This section searches 14 crystals that contain nitrogen for one whose formation energy is 0.925 eV/atom, within 0.070 eV/atom. Each candidate is calculated in turn with PBEsol in VASP.

Values of the volume per atom for all candidates come from earlier calculations and are shown here.

```
candidate,volume per atom (Å³)
InTlSbN (P3m1),23.070
Zr3Hf2Ti3N8 (P2/m),10.807
NaAsNCl (R3m),15.750
TaNb3N4 (C2/c),10.434
YSc2InN4 (Cm),12.338
YScInN3 (Cm),12.709
Al3B3PN5 (P3m1),9.342
ScAl6GaN8 (C2/m),8.860
AlIn3As3N (P3m1),23.341
CsN3 (I4/mcm),35.761
Zr2CN (Fmmm),12.295
Al5SbP2N2 (R3m),17.131
Rb2Zr2Au2PN3 (Fmm2),24.945
ScGaInN3 (P3m1),11.065
```

The search is guided by earlier results for crystals that contain nitrogen, in which those with a larger volume per atom mostly also have a higher formation energy.

Starting with TaNb3N4, the calculation gives -1.346 eV/atom. The result lies below the target. The next candidate therefore has a larger volume per atom: CsN3, at 35.761 Å³, which gives 0.951 eV/atom. The search ends here, as this crystal is the one that was looked for.